# Which of the crystals that contain tungsten has the wanted formation energy

I looked for a formation energy of 0.468 eV/atom, within 0.070 eV/atom, among 12 crystals that contain tungsten. Each candidate was calculated in turn, using PBEsol in VASP.

For guidance I used the mean atomic mass, which is known for all of them:

```
candidate	structure	mean atomic mass (u)
W3Ge2SnO15	Cm	50.26
GaIn2W2C	Amm2	113.18
NbW3CN3	P3m1	87.31
W2S5O	I4/mmm	68.00
W2SiGeO8	P-4m2	49.70
WSiGe	Pmc2_1	94.85
HfWGeSnO8	Imm2	56.81
W4N3	I4/mmm	111.05
HfWSi2	Pmc2_1	104.62
Ta2W3CN4	Amm2	98.15
NbW4MoSi8Ge4	Amm2	79.97
TaNb2W3C5	Cm	88.94
```

Earlier results for crystals that contain tungsten show that those with a higher mean atomic mass mostly have a higher formation energy. I used that to pick the next candidate.

W2S5O came first, with a result of −0.346 eV/atom. That is too low, so I picked a crystal with a higher mean atomic mass: TaNb2W3C5, at 88.94 u. It gave −0.315 eV/atom. The result was below the target. So I went to a higher mean atomic mass and chose W4N3 (111.05 u). That gave −0.104 eV/atom. The value was too low, so the next candidate needed a higher mean atomic mass. GaIn2W2C has 113.18 u. Its result was 0.422 eV/atom. This one fits, so I stopped here.